For Mn2Ni2N (Cmmm), the lattice parameter c should reach 2.763 Å, within 0.004 Å. The pressure needed is found with MACE-MPA-0 in MACE. Calculations are available only at 0, 3, 6 and 12 GPa.

The first result, at 0 GPa, is 2.800 Å. 3 GPa comes next and gives 2.781 Å. It was chosen because the value so far is too high and pressure usually shortens the lattice parameters.

Through the last two results, a straight line meets the target at about 5.8 GPa, so the next run is at 6 GPa. It gives 2.761 Å. That lies close enough to the target of 2.763 Å, and the search stops here.